# Which of the films with (11-20) faces has the wanted surface energy

Which of these 13 films with (11-20) faces reaches a surface energy of 0.338 J/m², to within 0.020 J/m²? Candidates were calculated one by one, LDA in VASP.

The mean nearest-neighbour distance of each candidate is known from earlier calculations:

```
candidate          crystal structure   film  mean nearest-neighbour distance (Å)
Zn2CdTe3(11-20)                 P3m1  4.3 Å                                2.567
Ga3SbP2(11-20)                  P3m1  6.0 Å                                2.374
Zn4SeS3(11-20)                  P3m1  9.5 Å                                2.273
CaZn2Sb2(11-20)                P-3m1  4.4 Å                                2.695
Ga2In2As3P(11-20)                R3m  8.2 Å                                2.437
SnPbSb2(11-20)                   R3m  4.1 Å                                2.986
Al2AsP(11-20)                   P3m1  9.8 Å                                2.353
HfSiC2(11-20)                   P3m1  8.3 Å                                1.900
AlGa2P3(11-20)                  P3m1  3.8 Å                                2.269
GeSn2C(11-20)                    R3m  3.9 Å                                2.197
Al2In3AsP4(11-20)                R3m  6.1 Å                                2.413
CdHgTeSe(11-20)                 P3m1  4.4 Å                                2.588
BaSrCuBrO2(11-20)                R3m  8.2 Å                                2.175
```

Previous results for films with (11-20) faces say that a larger mean nearest-neighbour distance mostly means a lower surface energy, at least within this group. The search relies on that.

I started with Ga3SbP2(11-20). Result: 0.776 J/m². Above target, so the next candidate has a larger mean nearest-neighbour distance: CdHgTeSe(11-20) at 2.588 Å. It gives 0.247 J/m². From a straight-line estimate the target should lie at a mean nearest-neighbour distance of about 2.551 Å. Next is Zn2CdTe3(11-20) (2.567 Å), giving 0.327 J/m². That is close enough to 0.338 J/m² to be within the tolerance, so this crystal is the one sought.